### Finding the biaxial strain in the (001) plane at which Ti5Nb (Pmm2) has the desired density

The aim is to find the biaxial strain in the (001) plane at which the density of Ti5Nb (Pmm2) comes to 5.33 g/cm³, within 0.01 g/cm³. Calculations with PBE in CP2K 2026.2 are used for this. The available settings are limited to -3, -2, -1 and 0 %, and no runs can be made at other values.

At 0 %, the first calculation yields 5.27 g/cm³. It is known that stretching a crystal usually lowers its density. With the current value too low, this points to -2 % as the next setting, which gives 5.40 g/cm³. The last two runs, joined by a straight line, point to about -0.9 %. At -1 %, the nearest setting available, the result is 5.33 g/cm³. This is within the tolerance, and the search ends here.

For reference, the runs are collected in the following table in the order carried out.

```
strain (%)  density (g/cm³)
0                      5.27
-2                     5.40
-1                     5.33
```